### Locating a crystal with a specified effective hole mass among crystals that contain fluorine

This search aimed to find, among 14 crystals that contain fluorine, one whose effective hole mass came within 0.10 mₑ of 0.88 mₑ. Each candidate was calculated in turn with r2SCAN using the unnamed plane-wave code. The table below lists the minimum direct gap of the candidates, as obtained in earlier calculations.

| candidate | structure | minimum direct gap (eV) |
|---|---|---|
| CsSb4F13 | I-4 | 5.45 |
| Ag2ClF | P4/mmm | 2.75 |
| CsLiZnF4 | P4/mmm | 5.98 |
| Ca3PbF8 | P4/mmm | 5.03 |
| ZnTlF3 | cubic perovskite | 4.50 |
| Cs2YAgF6 | Fm-3m | 4.12 |
| ZrIn2F6 | C2/m | 3.33 |
| Sr2Au2SeSF2 | P4mm | 0.68 |
| BaYSe2F | P4/mmm | 2.23 |
| BaCdBiF | P4/nmm | 0.49 |
| Ba2CdSe2F2 | P-4m2 | 2.39 |
| BaF2 | Pnma | 7.75 |
| ZnIn2F4 | I4/mmm | 2.94 |
| SrCa2F6 | P-3m1 | 7.95 |

Among crystals that contain fluorine, earlier results had shown that a larger minimum direct gap was mostly accompanied by a larger effective hole mass. I used this to choose the next candidate.

1. For the first candidate, BaCdBiF, the calculation gave an effective hole mass of 0.28 mₑ.
2. As the result lay below the target, BaYSe2F was taken next for its larger minimum direct gap of 2.23 eV, and it gave 0.47 mₑ.
3. A straight line through the last two results placed the target at a minimum direct gap of about 5.98 eV. Of the remaining candidates, CsLiZnF4 came nearest, with 5.98 eV, and gave 1.72 mₑ.
4. The last two results, joined by a straight line, pointed to a minimum direct gap of about 3.46 eV. The nearest remaining candidate, ZrIn2F6 with 3.33 eV, gave 0.95 mₑ.

With this result the crystal being looked for had been found, after four runs.